We set out to find which biaxial strain in the (0001) plane gives GaInP2 (P3m1) an in-plane stress of -4.20 GPa, within 0.40 GPa, by calculating with r2SCAN in VASP. The calculations can only be run at a fixed set of settings, however: -2.4, -1.2, +1.2 and +2.4 %.

The first run, at +1.2 %, gives 1.94 GPa. At this point the value is too high. It is well established that more stretching needs more tensile stress, so -1.2 % is the sensible next step. It gives -2.08 GPa.

A linear estimate from the last two runs points to roughly -2.5 %, so the next run is at -2.4 %, the nearest available, giving -4.36 GPa. This falls within the tolerance of the target, and the search ends after three runs.